The task is to find which of 10 films that contain tungsten has a surface energy of 2.675 J/m², within 0.050 J/m². We calculate the surface energy one candidate at a time with MACE-MPA-0 in MACE. For each candidate, the mean nearest-neighbour distance is known from earlier calculations and appears in the following table.

\begin{tabular}{lrrr}
\hline
candidate & crystal structure & film & mean nearest-neighbour distance (Å) \\
\hline
AlCoCuW(110) & P4mm & 3.9 Å & 2.42 \\
W6Mo(11-20) & R-3 & 6.0 Å & 2.65 \\
WMo4(010) & Fmmm & 4.4 Å & 2.62 \\
W2Mo3(100) & C2/m & 12.8 Å & 2.67 \\
WMo2(001) & Fmmm & 6.7 Å & 2.72 \\
CoPtW2P2(100) & Pmn2\_1 & 4.0 Å & 2.31 \\
TaW(010) & Imma & 6.8 Å & 2.74 \\
W3Mo(010) & Cmmm & 9.0 Å & 2.71 \\
VWSi4(100) & C2/m & 3.9 Å & 2.48 \\
WN(11-20) & WC type & 14.4 Å & 2.13 \\
\hline
\end{tabular}

Among films that contain tungsten, those with a larger mean nearest-neighbour distance mostly have a higher surface energy, according to earlier results. We use this to choose the next candidate.

Starting with CoPtW2P2(100), we obtain 1.676 J/m². The result falls short of the target. We move to a larger mean nearest-neighbour distance and take W6Mo(11-20) (2.65 Å), which yields 3.462 J/m². From the last two results, a linear estimate gives a mean nearest-neighbour distance of about 2.50 Å. The closest candidate left is VWSi4(100) (2.48 Å), which gives 2.113 J/m². A straight line through the last two results puts the target at a mean nearest-neighbour distance of about 2.55 Å. The closest remaining candidate is WMo4(010), at 2.62 Å, and it gives 2.641 J/m². This crystal satisfies the target of 2.675 J/m² within the tolerance, and the search closes after four runs.